Calculations with rev-vdW-DF2 in VASP, done one candidate at a time, are used to find which of 12 crystals of space group P3m1 has a minimum direct gap of 2.27 eV within 0.07 eV.

Earlier calculations give the formation energy of each candidate, as listed below.

| candidate | formation energy (eV/atom) |
|---|---|
| AlSnPS | −0.44 |
| HfSn3Se5S3 | −0.67 |
| Ga4TeSe2S | −0.51 |
| Ga3InTe4 | −0.30 |
| W4Se7S | −0.60 |
| AlSiPS | −0.58 |
| LaGe2SbTe5 | −0.47 |
| CaPb2I6 | −1.28 |
| AlGePS | −0.52 |
| WMo3Te2Se6 | −0.52 |
| ZrTiSn2Se4S4 | −0.91 |
| ScAlBN3 | −0.94 |

Earlier results for crystals of space group P3m1 show that those with a higher formation energy mostly have a smaller minimum direct gap. This guides the choice among the candidates. For AlSiPS, the first candidate, the calculation gives 1.98 eV. The value is below the target. A candidate with a lower formation energy, HfSn3Se5S3 at −0.67 eV/atom, gives 0.85 eV. Against expectation, the result for HfSn3Se5S3 moves away from the target, so formation energy is not the only influence. Since the result falls short of the target, ScAlBN3 follows, its formation energy being lower at −0.94 eV/atom. The result is 1.37 eV. With the result too low, CaPb2I6 is chosen for its lower formation energy of −1.28 eV/atom. It returns 2.29 eV. The search ends here, since this crystal meets the target of 2.27 eV.